**Which of the crystals of space group Cm has the wanted shear modulus**

The question is which of 14 crystals of space group Cm has a shear modulus of 36 GPa, within 2 GPa. I calculated the shear modulus with PET-OMAD-S in UPET 0.3.1, one candidate at a time.

The table below lists the mean nearest-neighbour distance of each candidate, as known from earlier calculations.

```
candidate      mean nearest-neighbour distance (Å)
YAl2Ga3N6                                   1.9270
Si2SnC                                      2.0688
Al4AsP3                                     2.3761
ScGa2In3N6                                  2.0187
Mg4Te3S                                     2.6214
Cd3Pb9Te6SeS5                               2.9686
SiGe9                                       2.4322
Al2SbAs                                     2.5164
HfNb5C3N3                                   2.1838
Si3Ge6Sn2Pb                                 2.4837
Ga3InAsN3                                   1.9981
ZnCd6S7                                     2.4659
Al3Ga2SbAs2P2                               2.4154
GaIn4BP6                                    2.3257
```

Looking at earlier results for crystals of space group Cm, those with a larger mean nearest-neighbour distance tend to have a lower shear modulus. I used that to pick candidates.

The first candidate is HfNb5C3N3, and its shear modulus comes out at 149 GPa.

Since the result is above the target, I picked a crystal with a larger mean nearest-neighbour distance, Cd3Pb9Te6SeS5 with 2.9686 Å, and got 20 GPa.

Too low means going to a smaller mean nearest-neighbour distance. For Mg4Te3S (mean nearest-neighbour distance 2.6214 Å) the result is 12 GPa.

Mg4Te3S went in the opposite direction to what the mean nearest-neighbour distance suggested, so the mean nearest-neighbour distance is only a rough guide. Since the result is below the target, I picked a crystal with a smaller mean nearest-neighbour distance, Al3Ga2SbAs2P2 with 2.4154 Å, and got 37 GPa.

Al3Ga2SbAs2P2 meets the target with 37 GPa, against 36 GPa, after four runs.